**Electronic permittivity of crystals of the NiAs type and selection of a candidate**

For 9 crystals of the NiAs type, the task is to find one whose electronic permittivity equals 4.06 within 0.30, by calculating the electronic permittivity of single candidates in VASP with PBE. The table below lists the band gap of the candidates, as determined in earlier calculations.

```
candidate,band gap (eV)
LiI,4.25
GaN,1.08
NaCl,4.40
BeS,1.45
LiBr,4.90
KI,3.77
MgTe,0.81
BaO,2.51
AlN,4.73
```

Among crystals of the NiAs type, a larger band gap has mostly been found together with a lower electronic permittivity in earlier results, and the search is guided accordingly.

A first calculation for GaN gave an electronic permittivity of 9.34.

As the last result is too high, LiI, with a larger band gap (4.25 eV), was calculated next and gave 4.17.

The result lies within the tolerance, and the crystal is taken as the one that was looked for.